## The thickness of a film with (110) faces needed for a chosen electron affinity in SrS (rock salt)

The question is at which thickness of a film with (110) faces the electron affinity of SrS (rock salt) reaches 2.133 eV, within 0.020 eV. We answer it with PBEsol calculations in VASP. Any run has to use one of 4.2, 8.5, 12.7 and 16.9 Å. Settings in between are not available.

Starting from 16.9 Å, we obtain 2.208 eV. The first run used an end of the available range and gave a value above the target. Only settings on one side remain, so 12.7 Å is run next. It gives 2.129 eV. That is inside the tolerance. No further runs are needed.